### Finding the share of O replaced by S that gives WMoO4 (Cmmm) a prescribed lattice parameter c

At what share of O replaced by S does the lattice parameter c of WMoO4 (Cmmm) come to 3.0801 Å? A result within 0.0200 Å is accepted, and each run is made with PET-MAD-S 1.6 in UPET. Only a limited set of settings is available for the calculations, namely 0, 25, 50, 75 and 100 %.

First, the calculation is carried out at 25 %. The result is 2.8576 Å.

A value below the target is obtained, and a second point is needed to see the trend. At 0 %, the result is 2.7052 Å.

A straight-line estimate from the last two runs gives approximately 61 %. The nearest possible setting, 50 %, is taken, and a value of 3.0768 Å results.

The required value, 3.0801 Å, is reproduced within the tolerance, and the search is concluded.